**The band gap across crystals of four elements and the choice of a candidate**

The aim of this numerical experiment is to find, among 16 crystals of four elements, one whose band gap is 1.02 eV within 0.10 eV. The band gap is calculated with WC in FLEUR MaX-R8.1, one candidate at a time. The structures used here were not relaxed in the present calculations but had previously been relaxed with HSE06.

The candidates are listed below together with their mean atomic mass, which is known beforehand.

```json
[
  {"candidate": "YAl2Cu3O6", "structure": "C2/m", "mean atomic mass (u)": 35.79},
  {"candidate": "SiGeSn2O8", "structure": "I-4m2", "mean atomic mass (u)": 38.84},
  {"candidate": "LaGa2Ag3O6", "structure": "C2/m", "mean atomic mass (u)": 58.16},
  {"candidate": "Sr2NbAlO6", "structure": "Fm-3m", "mean atomic mass (u)": 39.11},
  {"candidate": "Ca2NbAlO6", "structure": "Fm-3m", "mean atomic mass (u)": 29.60},
  {"candidate": "Sr2ZrHfO6", "structure": "I4/m", "mean atomic mass (u)": 54.09},
  {"candidate": "TiZn2PbO6", "structure": "R3", "mean atomic mass (u)": 48.18},
  {"candidate": "YAlIn2N4", "structure": "Cmmm", "mean atomic mass (u)": 50.19},
  {"candidate": "YSc2InN4", "structure": "P2/m", "mean atomic mass (u)": 43.71},
  {"candidate": "Ga3CuP2Se2", "structure": "P-4m2", "mean atomic mass (u)": 61.58},
  {"candidate": "Ba2LaNbO6", "structure": "C2/m", "mean atomic mass (u)": 60.25},
  {"candidate": "LiAl2AgSe4", "structure": "I-4", "mean atomic mass (u)": 60.58},
  {"candidate": "Al2CuAsS2", "structure": "I-4m2", "mean atomic mass (u)": 42.76},
  {"candidate": "GaInAsP", "structure": "Pmm2", "mean atomic mass (u)": 72.61},
  {"candidate": "Ca3ZrHf2N6", "structure": "C2/m", "mean atomic mass (u)": 54.37},
  {"candidate": "AlAu2BSe4", "structure": "I-4", "mean atomic mass (u)": 93.45}
]
```

In earlier results for crystals of four elements, those with a higher mean atomic mass have mostly shown a smaller band gap, and the selection of candidates relies on this.

For TiZn2PbO6, with which the search opens, the result is 1.81 eV.

The result is above the target, so we continue with LaGa2Ag3O6, a candidate with a higher mean atomic mass (58.16 u), and obtain 0.99 eV.

Since the value falls inside the tolerance, the search ends here with this crystal as the one sought.